**Selecting from crystals that contain aluminium by formation energy**

Which of 12 crystals that contain aluminium has a formation energy of −3.3730 eV/atom, within 0.1000 eV/atom? We calculate the formation energy candidate by candidate with LDA in ABINIT. Before the search starts, we list the volume per atom of each candidate from earlier calculations.

```
candidate	structure	volume per atom (Å³)
BaSrAl8	Cmmm	21.703
ZnAlInSe4	I-4	23.988
Al2O3	R-3c	8.256
Al4Cu	I4/mmm	14.476
HfAlAu2	Heusler	16.924
Al3InO6	R3	9.143
ZnAl2Se4	I-4	22.744
Al2NiAg	Heusler	13.297
GaAlN2	Pmn2_1	10.596
Al3As2N	I-4m2	17.170
Al2O3	C2/m	9.086
NbAl	Cmmm	16.030
```

Earlier results for crystals that contain aluminium show that those with a larger volume per atom mostly have a higher formation energy. This guides the choice of the next candidate.

We begin with Al2NiAg and find −0.3200 eV/atom.

This is too high, so we take a crystal with a smaller volume per atom next: Al2O3 (C2/m), whose volume per atom is 9.086 Å³. It gives −3.4259 eV/atom.

The result lies within the tolerance. We take this crystal as the answer and end the search.